The target is a refractive index at 589 nm of 1.790 for KHS (Pmc2_1), within 0.006. The setting to vary is share of K replaced by Na. Each run uses PBEsol in GPAW. The settings at which a calculation may be performed are restricted to 0, 25, 75 and 100 %.

Start at 75 %. The result is 1.769.

This is too low. One run does not show which way to go. So the second run is at 0 %. It gives 1.671.

Draw a straight line through the last two results. It meets the target near 91 %. The closest setting is 100 %, which gives 1.794.

The target is 1.790, and this is within the tolerance. We stop here.